**Tuning the mean nearest-neighbour distance of WMoN2 (Pmm2) through the strain along [010] under uniaxial stress**

The aim of this part of the work was to locate the strain along [010] under uniaxial stress for which the mean nearest-neighbour distance of WMoN2 (Pmm2) equals 2.1671 Å within a tolerance of 0.0006 Å. The calculations were carried out with PBEsol in Quantum ESPRESSO. Since runs are possible only at -0.75, 0, +0.75 and +1.5 %, the answer is restricted to these values.

We began at 0 %, where the calculation yields 2.1588 Å. It is known that stretching a crystal usually moves its atoms apart. As the current result was too low, this pointed to +1.5 % as the next setting, and the run there gave 2.1672 Å. The result is thus within the tolerance, and the search concluded after two runs in total. An interpolation between the calculated points places the exact value of 2.1671 Å at approximately +1.482 %.